Target: an in-plane stress of 7.09 GPa ± 0.90 GPa for HfTiSi4 (Amm2). Parameter varied: biaxial strain in the (001) plane. Method: PET-OMat-S, UPET. The available settings are limited to -3, -1.5, +1.5 and +3 %, and each run uses one of these.

Starting at -1.5 %, the calculation yields -4.61 GPa. At this stage the result is too low, and more stretching needs more tensile stress. Setting +1.5 % is therefore run next. It gives 4.11 GPa. On a linear estimate the target lies at about +2.5 %. Of the settings available, +3 % is nearest. It gives 7.67 GPa. This meets the target of 7.09 GPa within the tolerance, and the search stops here.